### Adjusting pressure to reach a target minimum direct gap in CaC2 (I4/mmm)

At which pressure does CaC2 (I4/mmm) have a minimum direct gap of 1.89 eV, to within 0.03 eV? Calculations with PBE in CP2K are used to answer this. For now, the runs are limited to the settings 0, 5, 10 and 15 GPa.

At 10 GPa, the first result is 2.05 eV. Since the value is too high and a single run gives no direction, 0 GPa is tried next, with a result of 2.45 eV. Next, 15 GPa is chosen as the setting nearest to 14.0 GPa, where a straight line through the last two runs meets the target. It gives 1.90 eV. With this result inside the tolerance, no further runs are needed.